For Ba (bcc), find the pressure that gives a mean nearest-neighbour distance of 3.7718 Å, to within 0.0300 Å. You compute each setting with PBEsol in Quantum ESPRESSO. You can run the calculation only at 0, 1.5, 3, 4.5 and 6 GPa.

You start at 0 GPa and obtain 4.2248 Å.

So far the result is too high. We know that pressure usually brings the atoms closer together. This tells us which side to search, and the next run uses 3 GPa, which gives 3.9088 Å.

The last two runs, joined by a straight line, suggest about 4.3 GPa. The closest available choice is 4.5 GPa, and it yields 3.7856 Å.

This lies within the tolerance, so the search stops.